Which of the crystals that contain zinc has the wanted band gap

Using PBE in FLEUR, I went through 11 crystals that contain zinc one at a time to find one with a band gap of 2.216 eV, allowing 0.090 eV. I used structures that had been relaxed beforehand with PBEsol. I already had the mean atomic mass for all candidates:

| candidate | structure | mean atomic mass (u) |
|---|---|---|
| ZnCu | R-3m | 64.46 |
| Mg3ZnO4 | P-43m | 25.29 |
| MgZn2CdSe4 | Cm | 72.92 |
| MgZnSn2O6 | R3 | 42.31 |
| ZnAlCd | P4mm | 68.26 |
| Zn3CdO4 | P-43m | 46.57 |
| SrZnCuGe2 | I-4m2 | 72.36 |
| ZnS | R3m | 48.72 |
| Zn3In2 | R-3m | 85.16 |
| MgZn2Se2S | I-4m2 | 57.51 |
| Mn3Zn2Cd | Cmmm | 68.00 |

Earlier results for crystals that contain zinc showed that those with a higher mean atomic mass mostly had a smaller band gap, so I used that to guide the choice.

First I calculated Zn3In2. Its band gap was 0.000 eV. That was too low, so I took a crystal with a lower mean atomic mass next: ZnS, with a mean atomic mass of 48.72 u. It gave 2.252 eV. That matched the target of 2.216 eV within the tolerance, which made this crystal the answer.